## Determination of the biaxial strain in the (001) plane required for a target in-plane stress in Pd8Mo (I4/mmm)

The aim was to identify the biaxial strain in the (001) plane at which Pd8Mo (I4/mmm) has an in-plane stress of -3.174 GPa, within 0.300 GPa. To this end, MACE-MPA-0 calculations were carried out with MACE 0.3.16. The search is limited to the values -1.5, -0.75, +0.75 and +1.5 %, at which calculations can be performed.

A value of -1.412 GPa resulted from the initial run at -0.75 %.

The value obtained so far was too high. Since more stretching needs more tensile stress, the search moved to -1.5 %, which gave -3.006 GPa. This result agrees with the target within the tolerance, so that no further runs were required.